# Choice of biaxial strain in the (0001) plane to reach a specified mean nearest-neighbour distance for WMoTe4 (P-3m1)

Using VASP 6.6.1 with rev-vdW-DF2, a series of runs is made to locate the biaxial strain in the (0001) plane at which the mean nearest-neighbour distance of WMoTe4 (P-3m1) matches 2.729 Å to within 0.001 Å. The set of permitted settings is limited to -0.75, 0, +0.75 and +1.5 %, and any run must use one of these.

The search begins at +0.75 %, where the value is 2.739 Å.
It is known that stretching a crystal usually moves its atoms apart. With the present value too high, the search therefore moves to -0.75 %, which returns 2.729 Å.
The target is reached to within tolerance, and the search ends.